Candidates: 10 crystals of two elements. Target Fermi velocity: 11.8 ×10⁵ m/s, within 0.4 ×10⁵ m/s. Method: PBE in VASP 6.6.1, one candidate at a time. Each candidate has a volume per atom from earlier calculations. These are listed below.

| candidate | volume per atom (Å³) |
|---|---|
| AlNi3 (Fm-3m) | 11.4 |
| MgIn3 (Cu3Au type) | 25.4 |
| ZnPb (CsCl type) | 24.5 |
| AuBi2 (fluorite) | 29.6 |
| NbRu3 (Cu3Au type) | 14.7 |
| Co2Si (antifluorite) | 12.2 |
| LaH2 (fluorite) | 15.1 |
| YZr (WC type) | 27.2 |
| InSi (rock salt) | 22.4 |
| Nb3Mo (Fm-3m) | 17.4 |

For crystals of two elements, volume per atom and Fermi velocity tend to rise together. Earlier results show a larger volume per atom mostly paired with a higher Fermi velocity. This steers the choice. The first candidate is Co2Si. Its Fermi velocity comes out at 3.0 ×10⁵ m/s. Too low. MgIn3, with a larger volume per atom of 25.4 Å³, comes next. It yields 12.3 ×10⁵ m/s. The linear estimate calls for a volume per atom near 24.7 Å³. The closest remaining candidate is ZnPb, with 24.5 Å³. The result is 12.0 ×10⁵ m/s. This is the crystal sought. The search ends after three runs.